**Dependence of the volume per atom of NiPtSiGe (Pmn2_1) on strain along [001] under uniaxial stress**

At what strain along [001] under uniaxial stress does the volume per atom of NiPtSiGe (Pmn2_1) reach 14.094 Å³ within 0.008 Å³? Runs with PBEsol in VASP settle this. Calculations are available only at -1.6, -0.8, 0, +0.8 and +1.6 %, so the answer must be chosen from these settings.

The first run, at +1.6 %, gives 14.164 Å³.

It is known that stretching a crystal usually gives it more volume. The present value is too high, so the search moves to 0 % and obtains 14.088 Å³.

This agrees with the target of 14.094 Å³ within the tolerance, so the search ends after two runs.

An interpolation between runs gives about +0.126 % as the setting for exactly 14.094 Å³.